Goal: a density of 6.0 g/cm³ (tolerance 0.1 g/cm³) for NaSn3 (Cu3Au type), by adjusting the share of Sn replaced by Bi. Method: MACE-MPA-0 in MACE. I can only run calculations at the following settings: 0, 16.7, 66.7, 83.3 and 100 %.

At 83.3 %, the first result was 8.3 g/cm³. The value is above the target. To find the direction, I tried 100 %, which gave 8.8 g/cm³. A straight line through the last two runs reaches the target at about 6 %. The nearest available setting is 0 %, which gave 5.9 g/cm³. The result lies within the tolerance of the target, so no further runs are needed.